Finding the strain along [11-20] under uniaxial stress that gives CdCl2 (R-3m) a chosen band gap

For CdCl2 (R-3m), the band gap should reach 3.924 eV, within 0.005 eV. The task is to find the strain along [11-20] under uniaxial stress at which this happens. Each run is an r2SCAN calculation in Quantum ESPRESSO. The crystal structures had been relaxed with PBE+D3(BJ) before these calculations. We were limited to runs at -2, -1, 0, +1 and +2 %.

A first run is made at 0 %. It gives 3.876 eV. This value is too low. One run does not show which way to go. So a second run is made at +1 %. It gives 3.848 eV. Following a straight line through the last two points, the target lies near −1.7 %. The next run is therefore at −2 %. It gives 3.922 eV. This is within the tolerance. The search is complete.